At which pressure does the phonon-limited electron mobility at 300 K of BeTe (zinc blende) come to 583 cm²/(V s), within 20 cm²/(V s)? We answer this with calculations using PBEsol in Quantum ESPRESSO. Mobilities combine HSE06 bands (VASP) with GGA electron–phonon couplings (Quantum ESPRESSO). Calculations were possible only at 0, 2, 4 and 6 GPa.

The search begins at 2 GPa, with a result of 545 cm²/(V s). The value is below the target. With only one run we cannot tell which direction helps, so we try 4 GPa as well, which gives 640 cm²/(V s). The results for 2 GPa and 4 GPa, two neighbouring settings, bracket the target of 583 cm²/(V s), but each lies outside the tolerance. The nearest is the one for 2 GPa, which gives 545 cm²/(V s). A straight line between the two results crosses the target at about 2.8 GPa.